The share of Ga replaced by Al required for Ga3In2SbAs4 (Cm) to have a density of 5.0 g/cm³, within a tolerance of 0.1 g/cm³, is found through a series of PBEsol calculations in VASP. Runs can be carried out at 0, 33.3, 66.7 and 100 %, and at no other setting.

A first calculation at 100 % yields 4.7 g/cm³. The value from the first run, made at the end of the available range, is too low. The search accordingly moves to the settings that remain on one side, beginning with 33.3 %, which gives 5.2 g/cm³. The last two runs, joined by a straight line, point to roughly 60 %. At 66.7 %, the closest setting that can be used, the result is 4.9 g/cm³. With the result inside the tolerance, the search is complete after three runs.